A screen of crystals of space group P4/nmm that contain oxygen for a desired bulk modulus

Among 9 crystals of space group P4/nmm that contain oxygen, the search is for a crystal with a bulk modulus of 57.15 GPa, within 4.00 GPa, and the candidates are taken one by one and calculated with PBE using VASP. The table below gives the volume per atom of the candidates, taken from earlier calculations.

| candidate | volume per atom (Å³) |
|---|---|
| NbAsO5 | 13.57 |
| ZrSiO | 13.40 |
| LaOF | 16.34 |
| LaZnSbO | 21.74 |
| MoO3 | 14.75 |
| NaLaSO | 20.13 |
| LaZnPO | 18.31 |
| WO3 | 14.34 |
| TaAsO5 | 13.25 |

The choice of candidates is guided by earlier results for crystals of space group P4/nmm that contain oxygen, in which the bulk modulus is mostly lower where the volume per atom is larger.

The first candidate is MoO3, and its bulk modulus is calculated to be 78.43 GPa.

The result lies above the target, so the next candidate should have a larger volume per atom. This is LaZnPO, whose volume per atom is 18.31 Å³, and it yields 73.07 GPa.

Since this is too high, a crystal with a larger volume per atom is taken next: NaLaSO, with a volume per atom of 20.13 Å³, which gives 57.43 GPa.

This crystal thus meets the target of 57.15 GPa, which concludes the search.